We determine, through calculations with rigid-ion Morse in LAMMPS 22 Jul 2025, the share of Si replaced by Sn at which the lattice parameter a of TiSi3O8 (P3m1) equals 6.004 Å within 0.050 Å. Because the runs could be performed only at 0, 33.3, 66.7 and 100 %, the search for the wanted value is restricted to these settings.

A first calculation at 100 % gives 6.145 Å.

With the first run at a limit of the range and its value too high, the search could move in one direction only. It turned next to 66.7 %, and the result was 5.891 Å. Although the results for the adjacent settings 66.7 % and 100 % enclose the target of 6.004 Å, both lie outside the tolerance, so the search found no suitable setting. The closest is 66.7 %, with 5.891 Å, and a straight-line estimate puts the crossing at about 82 %.